The question here is at which share of P replaced by Sb the longitudinal speed of sound of Ga5AsP4 (I-4) reaches 4.29 km/s, within 0.06 km/s. Calculations with PET-OMat-S+D3(BJ) in UPET are used to answer it. The available settings are limited to 0, 25, 50, 75 and 100 %, and no runs are possible between or beyond them.

The search begins at 75 %. The result is 4.44 km/s. The value is too high, and a single run does not indicate the direction. A second run at 25 % therefore follows, and it gives 5.17 km/s. The last step went the wrong way, so the next run is at 100 %, on the other side. It gives 4.15 km/s. Since 75 % and 100 % are adjacent settings and their results enclose 4.29 km/s without meeting the tolerance, no setting satisfies the search. The nearest result, 4.15 km/s, belongs to 100 %. Linear interpolation between the two results suggests about 88 % for 4.29 km/s.